Take Ge2Sn2TeSe3 (Pm). Which share of Se replaced by S gives it a formation energy of −0.326 eV/atom, to within 0.004 eV/atom? We'll find out by running rev-vdW-DF2 in VASP 6.6.1. The choices are 0, 33.3, 66.7 and 100 %. Those are the only settings we can run.

First run: 0 %. Result: −0.287 eV/atom.

The first run used the extreme setting. Its value came out too high. That leaves one direction. We try 33.3 % and get −0.307 eV/atom.

A linear estimate from the last two runs says about 65 %. Closest available is 66.7 %. It gives −0.327 eV/atom.

That is within the tolerance. We stop here.